At which biaxial strain in the (010) plane does the band gap of Si5GeN8 (Pm) come to 5.387 eV, to within 0.030 eV? Calculations with HSE06@PBE in GPAW 26.7.0 are used to answer this. The crystal structures had been relaxed with LDA before these calculations were performed. Calculations are available only at the following settings: -2.4, -1.6, -0.8 and 0 %.

At 0 %, the initial calculation yields 5.709 eV. At the extreme setting used first, the value was too high. This leaves only the settings on one side to be tried. The run at -1.6 % gives 5.458 eV. Linear estimation from the two latest results suggests a setting of about -2.05 %. The nearest one available, -2.4 %, returns 5.303 eV. No available setting meets the tolerance. The target of 5.387 eV lies between the results for the neighbouring settings -2.4 % and -1.6 %, but neither is close enough. The closer of the two is -1.6 %, with 5.458 eV. Linear interpolation between the two results reaches the target at about -1.97 %.